# Share of P replaced by Sb as a control on the density of Al5As2P3 (Imm2)

Using PBEsol in VASP 6.6.1, we searched for the share of P replaced by Sb giving a density of 3.358 g/cm³ for Al5As2P3 (Imm2), to within 0.060 g/cm³. Runs were possible only at 0, 33.3, 66.7, 83.3 and 100 %.

A first run at 0 % gave 2.930 g/cm³. With the first run at one end of the range and its value too low, the remaining settings all lay on one side. We ran 33.3 % next and obtained 3.384 g/cm³. This met the target of 3.358 g/cm³ within the tolerance after two runs in total. Interpolating between runs, exactly 3.358 g/cm³ would have been reached at about 31.4 %.